Search over strain along [1-100] under uniaxial stress for YSc2In2N5 (R-3m): the density should come to 6.384 g/cm³ within 0.006 g/cm³. Calculations: MACE-MPA-0+D3(BJ), MACE. Runs are limited to -2, -1, 0, +1 and +2 %.

The first run, at +2 %, gives 6.354 g/cm³. The last result is too low, and stretching a crystal usually lowers its density. The next run therefore uses +1 % and gives 6.386 g/cm³. Within tolerance at +1 % (6.386 g/cm³). Total: two runs.